**Determination of the biaxial strain in its plane at which MoTe2 (single layer) attains a target maximum zone-centre phonon frequency without LO shift**

For MoTe2 (single layer), the biaxial strain in its plane giving a maximum zone-centre phonon frequency without LO shift of 280.1 cm⁻¹, with a tolerance of 0.5 cm⁻¹, was searched for. The calculations were carried out at the PBE level using CP2K 2026.2. The accessible settings are restricted to 0, +1.2, +2.4 and +3.6 %, and no runs are possible at any other value.

The starting point was 0 %, for which 281.2 cm⁻¹ was found.

A value above the target was obtained in the first run, which used a setting at one end of the range. The search is therefore continued on the one remaining side, with +1.2 %. The result is 278.7 cm⁻¹. The target of 280.1 cm⁻¹ is bracketed by the results for 0 % and +1.2 %, two neighbouring settings, yet it is not met within the tolerance by either. Of the two, 0 % comes closest, with 281.2 cm⁻¹. If a straight line is drawn between the results, the target is reached at about +0.5 %.